The question is which pressure brings the lattice parameter c of TiNbSiC (P4/mmm) to 4.851 Å, within 0.002 Å. Calculations with PET-MAD-S 1.6 in UPET answer it. The set of possible settings is limited to 0, 1.5, 3 and 4.5 GPa.

Run one is at 0 GPa. It gives 4.865 Å. The value so far is too high. It is known that pressure usually shortens the lattice parameters. This points to 3 GPa. The run there gave 4.839 Å. A straight line through the last two runs reaches the target near 1.6 GPa. The nearest available setting is 1.5 GPa. It gives 4.852 Å. This is within the tolerance. The search ends.

The table lists every run described above, in the order made.

| pressure (GPa) | c (Å) |
|---|---|
| 0 | 4.865 |
| 3 | 4.839 |
| 1.5 | 4.852 |